We look for the strain along [010] under uniaxial stress that brings the density of Hf3NbO8 (P2/m) to 8.44 g/cm³. A deviation of 0.01 g/cm³ is allowed. The method is r2SCAN, in VASP. We can run the calculation at 0, +1, +2 and +3 % only.

First run: 0 %. Result: 8.52 g/cm³. At this point the value is too high. The next setting follows from a known fact: stretching a crystal usually lowers its density. So we take +2 %. This gives 8.46 g/cm³. From the last two runs, a straight line puts the target at about +2.7 %. The nearest setting is +3 %. There we get 8.44 g/cm³. This is within the tolerance. The search ends.

Here are all the runs, in the order in which they were made.

```
strain (%)  density (g/cm³)
0                      8.52
2                      8.46
3                      8.44
```